Tuning the volume per atom of Al5As4P (Imm2) by share of As replaced by Sb

Target: a volume per atom of 26.70 Å³ for Al5As4P (Imm2), within 0.30 Å³. Calculations with PET-OMat-S in UPET 0.3.1 search over share of As replaced by Sb. Runs can be made at 0, 25, 50, 75 and 100 % and at no other settings.

Starting at 0 % gives 22.98 Å³. The first run used the extreme setting and gave a value that is too low, so only settings on one side remain. The next is 25 %, which gives 24.16 Å³.

A linear estimate from the last two runs puts the target near 79 %. The closest setting, 75 %, yields 26.69 Å³. This is within tolerance of the target, 26.70 Å³, and the search ends after three runs.

Every run described, listed in order:

| share replaced (%) | volume per atom (Å³) |
|---|---|
| 0 | 22.98 |
| 25 | 24.16 |
| 75 | 26.69 |